### SiC (R3m): setting the volume per atom through the choice of strain along [0001] under uniaxial stress

The question is at which strain along [0001] under uniaxial stress the volume per atom of SiC (R3m) reaches 10.311 Å³, within 0.006 Å³. I approached it with PET-OMAD-S calculations in UPET. Runs are possible at -0.5, 0, +0.5 and +1 % and at no other settings.

At 0 %, the calculation gives 10.351 Å³. At this point the result is too high. It is known that stretching a crystal usually gives it more volume, so the search moves to -0.5 %. This gives 10.313 Å³. This lies within the tolerance, so the search ends here.